For MnCu2SnS4 (I-42m), the goal is a mean nearest-neighbour distance of 2.3539 Å within 0.0006 Å, and PBE calculations in VASP are used to find the biaxial strain in the (100) plane that achieves it. Only the settings -1.5, -0.75, 0, +0.75 and +1.5 % were available for the calculations, and any answer must be drawn from them.

At -0.75 %, the initial run gives 2.3445 Å. The value so far was too low. Because stretching a crystal usually moves its atoms apart, the next run used +0.75 %, which gave 2.3521 Å. The previous step moved toward the target without reaching it, so we continue to +1.5 %, which yields 2.3550 Å. Although the results for the adjacent settings +0.75 % and +1.5 % enclose the target of 2.3539 Å, both lie outside the tolerance, so the search found no suitable setting. The closest is +1.5 %, with 2.3550 Å, and a straight-line estimate puts the crossing at about +1.22 %.